## The density of states near the Fermi level of Y2C (R-3m) as a function of thickness of a film with (10-11) faces

The search concerns Y2C (R-3m) and asks which thickness of a film with (10-11) faces brings its density of states near the Fermi level to 0.812 states/eV per atom, within 0.010 states/eV per atom. The answer is obtained from MS-B86bl calculations in VASP. Structural relaxation had been performed separately, with r2SCAN, before the values reported here were computed. Calculations are available only at 6.1, 9.1, 12.2 and 15.2 Å.

Starting at 6.1 Å, the calculation gives 1.235 states/eV per atom.

A value that is too high at the very edge of the range leaves only one direction open. Accordingly, 12.2 Å is tried next, with a result of 0.854 states/eV per atom.

The result approached the target without reaching it, so the search continues in the same direction. At 15.2 Å the value is 0.818 states/eV per atom.

The result meets the target of 0.812 states/eV per atom within the tolerance, so the search stops after three runs.